The task is to find the biaxial strain in the (11-20) plane at which GaCuO2 (P6_3/mmc) has a band gap of 1.275 eV, within 0.010 eV. The runs use LDA in VASP 6.6.1. The set of possible settings is fixed. It consists of -1, -0.5, 0, +0.5 and +1 %.

First run: 0 %, giving 1.187 eV. This is too low. One run does not show the direction. A second run at +0.5 % gives 1.135 eV. A straight line through the last two runs reaches the target at about -0.85 %. The nearest available setting is -1 %. It gives 1.276 eV. This lies within the tolerance. The search ends.

The runs described so far are listed below in order.

```
strain (%)  band gap (eV)
0                   1.187
0.5                 1.135
-1                  1.276
```